### Candidates among crystals that contain germanium with a prescribed band gap

A crystal with a band gap of 0.29 eV, to within 0.05 eV, is to be found among 10 crystals that contain germanium. Each candidate is calculated in turn with r2SCAN+rVV10 in the unnamed plane-wave code.

For each candidate, the formation energy had already been calculated. These values are collected in the table below.

```
candidate    structure  formation energy (eV/atom)
Si4Ge4Sn3C3        R3m                        0.41
GeSb2Te4           R3m                       -0.10
Sc2GeSe4           R3m                       -1.41
Ge2SeS            R-3m                       -0.19
ZrCoGe2         P4/nmm                       -0.54
Sc2GeS4            R3m                       -1.65
Sc2GeTe4           R3m                       -0.99
Si4Ge4Pb3C3        R3m                        0.50
Ge4SeS3             Pm                       -0.30
Hf2GeN2O3       Cmc2_1                       -2.24
```

Among crystals that contain germanium, a higher formation energy has mostly been found together with a smaller band gap in earlier results, and the selection was guided accordingly.

The calculation for the first candidate, Hf2GeN2O3, yields 2.48 eV.

With the result too high, Si4Ge4Sn3C3 is taken next, as its formation energy of 0.41 eV/atom is higher. It gives 0.00 eV.

A straight line through the last two results puts the target at a formation energy of about 0.10 eV/atom. Of the remaining candidates, GeSb2Te4 comes closest (-0.10 eV/atom), and it gives 0.26 eV.

The target 0.29 eV is thereby met, so this crystal was taken as the one looked for.